Calculations with PET-MAD-S 1.6 in UPET are used to determine the biaxial strain in the (001) plane at which Ta2WMo2 (C2/m) has a volume per atom of 16.858 Å³, within 0.010 Å³. Calculations are available only at 0, +0.5, +1 and +1.5 %, so the question can be answered only for these settings.

The first run, at 0 %, gives 16.586 Å³. Given that stretching a crystal usually gives it more volume, and that the present value is too low, the setting +0.5 % follows. Its result is 16.675 Å³. From a straight line through the latest two points, the target is expected at about +1.53 %. The next run therefore uses +1.5 %, the closest available setting, and yields 16.859 Å³. After three runs, the setting +1.5 % yields 16.859 Å³, which meets the target of 16.858 Å³.